## Search over biaxial strain in the (001) plane for a target maximum atomic spin moment of La2CoAuSb4 (P-4m2)

Calculations with LDA in GPAW 26.7.0 are used to find the biaxial strain in the (001) plane at which the maximum atomic spin moment of La2CoAuSb4 (P-4m2) comes to 1.271 μB, within 0.007 μB. For this question, results can be obtained at -1.5, -0.75, 0, +0.75 and +1.5 % only.

A first run was made at 0 %, giving 1.307 μB. This value is too high, and from a single run the direction of the correction cannot be told, so a second run was made at +0.75 %. It gave 1.269 μB. The tolerance is met, so the search is ended here.